To locate the biaxial strain in the (100) plane at which Ba2HfTiO6 (P4/mmm) attains a volume per atom of 13.39 Å³ within 0.03 Å³, we performed PBEsol calculations in VASP 6.6.1 at several settings. Within the present set of calculations, the setting can take only the values -1.5, -0.75, 0, +0.75 and +1.5 %, and values in between are not accessible.

Starting at 0 %, we obtain 13.53 Å³.
As the current result is too high and stretching a crystal usually gives it more volume, the search continues on the side this indicates, with -0.75 %. That run gives 13.39 Å³.
Since this falls inside the tolerance, the search ends, after two runs in total.